Here it is shown how the biaxial strain in the (001) plane can be found at which the mean nearest-neighbour distance of Li6WSiTe8 (P-42m) equals 2.639 Å to within 0.001 Å. Each run is a calculation with PBE in SIESTA 5.4.2. Runs are restricted to a fixed set of settings, namely -1.6, -0.8, 0, +0.8 and +1.6 %.

The first run is made at 0 %, and a value of 2.645 Å is obtained.
A value that is too high has been obtained. As stretching a crystal usually moves its atoms apart, the next run is made at −1.6 %. This run yields 2.640 Å.
The difference from the target, 2.639 Å, is now within the tolerance, so the search can be ended.